## A target elastic constant C12 among crystals with the antifluorite structure

Target: an elastic constant C12 of 19 GPa, within 2 GPa. Candidates: 10 crystals with the antifluorite structure. Each is calculated in turn with PET-OMat-S in UPET 0.3.1. Known values of the volume per atom, from earlier calculations:

```
candidate  volume per atom (Å³)
Mg2Sn                     26.26
Zn2Pt                     17.82
Al2Cu                     16.02
Mg2Si                     21.50
Mg2Pb                     27.52
Mg2Ge                     21.96
In2Au                     24.47
Na2S                      23.61
Cd2Pb                     30.72
Mg2Pt                     20.67
```

The choice is guided by earlier results for crystals with the antifluorite structure: where the volume per atom is larger, the elastic constant C12 is mostly lower. For Mg2Pt, the first candidate, the elastic constant C12 comes out as 59 GPa. Since the value is too high, Mg2Pb is tried next for its larger volume per atom of 27.52 Å³. It gives 19 GPa. This crystal meets the target of 19 GPa, and the search ends after two runs.